### Workflow record: density of NaVO2 (C2/m) controlled by biaxial strain in the (001) plane

This search looked for the biaxial strain in the (001) plane that brought the density of NaVO2 (C2/m) to 4.36 g/cm³, with a tolerance of 0.01 g/cm³, using PBEsol in VASP. The workflow allowed runs at -1, -0.5, 0, +0.5 and +1 % and at no other settings.

The search began at 0 %, which gave 4.39 g/cm³. Because stretching a crystal usually lowers its density, a result that was too high indicated which side to search next. The workflow ran +0.5 % and obtained 4.36 g/cm³. The result lay close enough to the target of 4.36 g/cm³, so the search stopped here.